# Identification of a crystal with a given degree of spin polarisation near the Fermi level among crystals that contain titanium

It was to be determined which of 10 crystals that contain titanium has a degree of spin polarisation near the Fermi level of 78.0 % within 4.0 %. Candidates were calculated one after the other using GPAW at the PBEsol level. For all candidates, the mean atomic mass was known beforehand. The values are given below.

```
candidate	mean atomic mass (u)
HfTiCu3 (P4mm)	83.4
Ti2Sn2Pb3C3 (P3m1)	99.1
Sr2TiFeO6 (P4/mmm)	37.5
Ca3TiAs2C (P-6m2)	47.1
La2TiVS6 (Fm-3m)	56.9
TiVO4 (Cmmm)	27.1
TiAl3O6 (R3)	22.5
YTiAl2O6 (P4/mmm)	28.7
TiCrB3 (Cmcm)	26.5
TiCo2Ag (Pmm2)	68.4
```

The selection is guided by earlier results for crystals that contain titanium, in which a higher mean atomic mass mostly went with a lower degree of spin polarisation near the Fermi level.

For YTiAl2O6, calculated first, the result was 99.8 %.

The value exceeds the target. Accordingly, Ca3TiAs2C, whose mean atomic mass is higher at 47.1 u, was calculated next and yielded 6.8 %.

Drawing a straight line through the previous two results pointed to a mean atomic mass of about 33.0 u. Among those left, Sr2TiFeO6 (37.5 u) was closest. Its result was 78.5 %.

This crystal is therefore the one that was sought, and the search is ended.